We want to find the strain along [100] under uniaxial stress at which Cu4O3 (I4_1/amd) has a transverse strain of 0.35 %, with a tolerance of 0.04 %. To do this, we run r2SCAN calculations in the unnamed code at several settings. Runs were not possible at arbitrary settings. We could use -1.5, -0.75, +0.75 and +1.5 % and no others.

A first run at -0.75 % returns 0.19 %.

The result so far is too low. Since a crystal that is stretched in one direction usually shrinks across it, the next setting should lie on the side that corrects this, so we ran -1.5 %, which gave 0.37 %.

That is close enough to the target of 0.35 %, and no further runs were needed. In total the search took two runs.

An interpolation between the runs suggests that about -1.417 % would give exactly 0.35 %.